Tuning the volume per atom of CoH2O2 (P-3m1) by biaxial strain in the (0001) plane

Goal: find the biaxial strain in the (0001) plane at which CoH2O2 (P-3m1) has a volume per atom of 7.534 Å³, within 0.010 Å³. We use r2SCAN+rVV10 calculations in VASP 6.6.1. Values are available at -1.6, -0.8, 0, +0.8 and +1.6 %. Other settings have no entries.

First run: at 0 %, 7.608 Å³. The last value was too high. It is known that stretching a crystal usually gives it more volume. The next run therefore uses -1.6 %, and the result is 7.472 Å³. A straight line through the last two runs reaches the target at about -0.87 %. The nearest available setting is -0.8 %. It gives 7.538 Å³. The target is met within the tolerance. The search ends after three runs.